Here the biaxial strain in the (0001) plane serves as the setting to be tuned. The goal is a band gap of 0.645 eV for GaBP2 (P3m1), within 0.030 eV, as calculated with GLLB-SC in GPAW 26.7.0. The structures were not relaxed at the level used here. They were relaxed beforehand with PBEsol. Only the settings -1.6, -0.8, 0, +0.8 and +1.6 % are accessible in the calculations.

The search begins at +1.6 %, which gives 0.953 eV. The first run was made at an extreme setting. Its result was too high. This left only the settings on one side as candidates. The next choice was +0.8 %, which gave 0.846 eV.

A linear estimate puts the target at roughly −0.70 %. The nearest setting, −0.8 %, gives 0.593 eV. The target falls between the values obtained at −0.8 % and +0.8 %. A run at 0 %, which lies in between, gives 0.727 eV. The search ends without a setting that meets the target. The results for the neighbouring settings −0.8 % and 0 % enclose the target of 0.645 eV. Both lie outside the tolerance. The better of the two is −0.8 %, which gives 0.593 eV. Interpolating linearly between them gives about −0.49 % for the target.

All runs are collected in the following table. They appear in the order in which they were carried out.

| strain (%) | band gap (eV) |
|---|---|
| 1.6 | 0.953 |
| 0.8 | 0.846 |
| −0.8 | 0.593 |
| 0 | 0.727 |